**The biaxial strain in the (0001) plane required for a set mean nearest-neighbour distance in TaWS4 (P-6m2)**

Exercise: at which biaxial strain in the (0001) plane does the mean nearest-neighbour distance of TaWS4 (P-6m2) reach 2.441 Å, within 0.002 Å? We answer this with PBE+D3(BJ) calculations in GPAW 26.7.0. Consider only -1.5, 0, +1.5 and +3 %, since runs at any other setting are not possible here.

At 0 %, the calculation yields 2.437 Å. With the value too low, the next setting is chosen on the side indicated by the fact that stretching a crystal usually moves its atoms apart. This is +3 %, and the result is 2.460 Å. We next take +1.5 %, between 0 % and +3 %, whose results enclose the target. It gives 2.448 Å. The search ends without a setting that meets the target 2.441 Å. The results for the neighbouring settings 0 % and +1.5 % bracket it, yet both lie outside the tolerance. Setting 0 % comes closest, with 2.437 Å. By linear interpolation, the target would be reached at about +0.5 %.